**Which share of W replaced by Nb gives WTe2 (sheet) the wanted work function**

For WTe2 (sheet), we look for the share of W replaced by Nb at which the work function equals 4.723 eV to within 0.010 eV. Each run uses PBEsol in GPAW. Runs are possible only at 0, 8.33, 12.5 and 25 %, so the answer is limited to these settings.

Starting from 12.5 %, the calculation returns 4.568 eV. Too low, but a single run does not tell us the direction. At 8.33 % the result is 4.495 eV. Drawing a straight line through the last two points gives about 21.4 %. The nearest setting we can use, 25 %, yields 4.725 eV. This is within the tolerance, so the search stops here.

Table of runs to date, in the order performed:

| share replaced (%) | work function (eV) |
|---|---|
| 12.5 | 4.568 |
| 8.33 | 4.495 |
| 25 | 4.725 |